**Looking through films with (010) faces for a given ionisation energy**

The question is which of 13 films with (010) faces has an ionisation energy of 4.30 eV, within 0.10 eV. The ionisation energy is calculated for one candidate at a time with RPBE in GPAW 26.7.0. Before these calculations, all structures were relaxed with PBEsol.

The following table shows the band gap of the candidates, as obtained in earlier calculations.

```
candidate        crystal structure              film  band gap (eV)
TiGeO4(010)                   Cmmm            12.9 Å            1.4
GaInN2(010)                     Cm             6.7 Å            1.0
AlGa3As2P2(010)                 Cm             9.8 Å            0.9
Si3Sn(010)                    Fmm2  14.4 Å, H-capped            0.7
AlIn2P3(010)                  Imm2             6.1 Å            0.7
BaCSNCl(010)                P2_1/m             4.6 Å            4.3
HfTiO4(010)               P2_12_12            10.1 Å            2.8
Ta2O5(010)                    Pmmn            19.5 Å            0.8
AlInAsP(010)                    Cc            12.2 Å            1.3
GeSnO4(010)                   Cmmm             6.6 Å            1.4
Al5As2P3(010)                 Imm2             9.8 Å            1.0
AlGa2Sb3(010)                 Imm2            13.0 Å            0.6
GaIn2As2P(010)                  Cm             4.2 Å            1.7
```

For films with (010) faces, earlier results suggest that a larger band gap mostly goes with a higher ionisation energy, and the choice of candidates follows this. Al5As2P3(010) is calculated first and gives 5.54 eV. Since the value is too high, a smaller band gap is needed. AlGa2Sb3(010) has 0.6 eV and gives 4.37 eV. The search is complete after two runs, since this crystal is the one that was looked for.